Among 15 films with (10-10) faces that contain tellurium, a crystal with a surface energy of 0.245 J/m² (tolerance 0.010 J/m²) is sought. Candidates are calculated one after the other with PET-OMat-S using UPET 0.3.1.

The mean nearest-neighbour distance of each candidate is known from earlier calculations and is listed in the following table.

| candidate | crystal structure | film | mean nearest-neighbour distance (Å) |
|---|---|---|---|
| CrGeTe2(10-10) | P-3m1 | 14.4 Å | 2.8204 |
| RhTe2(10-10) | CdI2 type | 10.2 Å | 2.6115 |
| BeTe(10-10) | wurtzite | 13.8 Å | 2.4081 |
| NiTe2(10-10) | CdI2 type | 16.6 Å | 2.5517 |
| Mn3CdTe4(10-10) | P-3m1 | 7.3 Å | 2.7873 |
| CdTe(10-10) | wurtzite | 12.1 Å | 2.8182 |
| CoTe(10-10) | NiAs type | 6.7 Å | 2.5434 |
| ZnNiTe2(10-10) | P-3m1 | 11.0 Å | 2.6591 |
| MnTe(10-10) | NiAs type | 3.7 Å | 2.8172 |
| PtTe2(10-10) | CdI2 type | 7.0 Å | 2.6700 |
| PdTe(10-10) | NiAs type | 3.6 Å | 2.7290 |
| SnPb2Te2Se(10-10) | P-3m1 | 15.7 Å | 3.0145 |
| FeAuTe2(10-10) | P-3m1 | 7.2 Å | 2.7000 |
| Pb3Te2Se(10-10) | P-3m1 | 15.8 Å | 3.0388 |
| CdSn2Te3(10-10) | P-3m1 | 15.5 Å | 2.9920 |

Among films with (10-10) faces that contain tellurium, those with a larger mean nearest-neighbour distance have mostly been found to have a lower surface energy. The choice is guided accordingly. The first crystal calculated is CdTe(10-10), with a surface energy of 0.169 J/m². The value falls short of the target. Next, FeAuTe2(10-10) is chosen for its smaller mean nearest-neighbour distance (2.7000 Å), and 0.250 J/m² is obtained. This is the crystal that was sought, and the search ends after two runs.